We want to know at what strain along [11-20] under uniaxial stress the band gap of TiSnS4 (P3m1) comes to 0.303 eV, give or take 0.007 eV. To find out, we run PBE+D3(BJ) in GPAW 26.7.0. Runs can only be done at the following settings: -2.25, -1.5, -0.75 and 0 %.

Our starting point is 0 %, with a result of 0.386 eV.

The first run used the setting at one end of the range, and its result was already too high. That leaves only the settings on one side, so the next run uses -1.5 %, which gives 0.304 eV.

That falls within the tolerance, so the search is finished.